### Adjustment of strain along [111] under uniaxial stress to reach a target band gap in ZnGa2O4 (spinel)

To establish the strain along [111] under uniaxial stress that gives ZnGa2O4 (spinel) a band gap of 2.41 eV, within 0.01 eV, a series of AM05 calculations is run in Quantum ESPRESSO 7.5. Structural relaxation had been performed separately, with PBEsol, before the values reported here were computed. Calculations are available only at 0, +1.2, +2.4 and +3.6 %.

Initially, a run is made at 0 %. It returns 2.50 eV. A value that is too high at the very edge of the range leaves only one direction open. Accordingly, +2.4 % is tried next, with a result of 2.34 eV. A straight line through the last two runs reaches the target at about +1.3 %. The nearest available setting lies at +1.2 %, where the result is 2.42 eV. This satisfies the tolerance. The search therefore ends, having required three runs in total.

The following table gives all runs in the order in which they were made.

```
strain (%)  band gap (eV)
0                    2.50
2.4                  2.34
1.2                  2.42
```